To determine the strain along [010] under uniaxial stress at which Ba2LaNbO6 (C2/m) attains a static permittivity of 64.1, within 0.9, a series of PBEsol calculations was carried out in the unnamed plane-wave code. Calculations are available only at -1, 0, +1 and +2 %, so the search is confined to these settings.

At 0 %, the initial run yields 49.5. To learn how the value responds, a second run at +1 % follows the first, too low, result. It gives 54.6. A straight line through the last two results reaches the target at about +2.9 %. The nearest available setting is +2 %, which gives 63.5. That result falls within the tolerance, which brought the search to an end.

A summary of every run described above, listed in chronological order, is provided in the table below.

| strain (%) | static relative permittivity |
|---|---|
| 0 | 49.5 |
| 1 | 54.6 |
| 2 | 63.5 |